### Finding the pressure at which PbS (CsCl type) reaches a target Fermi velocity

Here the pressure is varied until the Fermi velocity of PbS (CsCl type) comes to 5.548 ×10⁵ m/s, allowing 0.040 ×10⁵ m/s either way. Each run is a PBEsol calculation in VASP. Only the following settings can be run: 0, 1.5, 3 and 6 GPa.

The first calculation is at 0 GPa and yields 5.124 ×10⁵ m/s. At an end of the range, the first value was too low. There is nothing further out to try, so the search steps inward to 1.5 GPa, where the value is 5.370 ×10⁵ m/s.

A straight line through the last two runs reaches the target at about 2.6 GPa. The nearest available setting is 3 GPa, which gives 5.574 ×10⁵ m/s. That is within tolerance of the target, so the search stops here.